### Screening films that contain germanium for a given work function

I search 11 films that contain germanium for a work function of 4.05 eV ± 0.03 eV, calculating one candidate after another with PBE in GPAW. Known mean nearest-neighbour distances from earlier calculations, one per candidate:

| candidate | crystal structure | film | mean nearest-neighbour distance (Å) |
|---|---|---|---|
| LaIrGe3(100) | I4mm | 6.7 Å | 2.60 |
| W3Si5Ge(010) | Imm2 | 4.9 Å | 2.49 |
| NiPdSiGe(110) | Pmm2 | 7.1 Å | 2.39 |
| NiPd2RuGe2(001) | P-4m2 | 6.5 Å | 2.56 |
| LaPt2SiGe(100) | P4/nmm | 6.5 Å | 2.61 |
| SiGe4C3(11-20) | P3m1 | 8.4 Å | 1.95 |
| W2MoSi3Ge3(010) | Cm | 9.3 Å | 2.57 |
| TiVGe4(110) | F222 | 4.3 Å | 2.59 |
| CoGe2(10-10) | CdI2 type | 10.5 Å | 2.35 |
| Ba3Al3SiGe2(10-10) | R32 | 6.6 Å | 2.80 |
| TiTaSiGe(100) | Pmn2_1 | 5.2 Å | 2.53 |

Guide for the choice: in earlier results for films that contain germanium, crystals with a larger mean nearest-neighbour distance have mostly had a smaller work function. First, TiTaSiGe(100): 4.40 eV. That is too high, so I turn to a crystal with a larger mean nearest-neighbour distance: LaPt2SiGe(100), at 2.61 Å. It gives 3.96 eV. Fitting a straight line to the last two results gives a mean nearest-neighbour distance of about 2.59 Å. The nearest candidate left is TiVGe4(110), at 2.59 Å, which gives 4.47 eV. Above the target, so the next candidate should have a larger mean nearest-neighbour distance. LaIrGe3(100), at 2.60 Å, gives 4.03 eV. It matches the target of 4.05 eV, and I stop after four runs.